## Screening crystals that contain nickel for a set volume per atom

Here we ask which of 10 crystals that contain nickel comes within 0.200 Å³ of a volume per atom of 15.048 Å³. Calculations with PBEsol in VASP are run for one candidate after another.

Here is the mean atomic mass of each candidate, known before the search begins.

```json
[
  {"candidate": "TiNi2RuSi8 (P2/m)", "mean atomic mass (u)": 40.92},
  {"candidate": "MnNi2Si (P4_2/mmc)", "mean atomic mass (u)": 50.10},
  {"candidate": "Ni3PdSi8 (Cmmm)", "mean atomic mass (u)": 42.26},
  {"candidate": "NiAu2Sn (F-43m)", "mean atomic mass (u)": 142.84},
  {"candidate": "MgNi4Si2Pb (P-6m2)", "mean atomic mass (u)": 65.31},
  {"candidate": "In2Ni3Au (P-6m2)", "mean atomic mass (u)": 100.45},
  {"candidate": "Fe4Co2NiPd (Pmma)", "mean atomic mass (u)": 63.29},
  {"candidate": "NiAgIr6 (P-6m2)", "mean atomic mass (u)": 164.99},
  {"candidate": "CaLaNi2O6 (Fm-3m)", "mean atomic mass (u)": 39.24},
  {"candidate": "CaNi4Si2Pb (P-6m2)", "mean atomic mass (u)": 67.28}
]
```

Among crystals that contain nickel, a higher mean atomic mass usually goes with a larger volume per atom, according to earlier results. This helps us decide which candidate to try next.

The search opens with MgNi4Si2Pb, whose calculated volume per atom is 13.621 Å³. We are too low, which points to a crystal with a higher mean atomic mass. With 100.45 u, In2Ni3Au fits, and it gives 15.065 Å³. With that, this crystal meets the target of 15.048 Å³, and no further candidates need checking.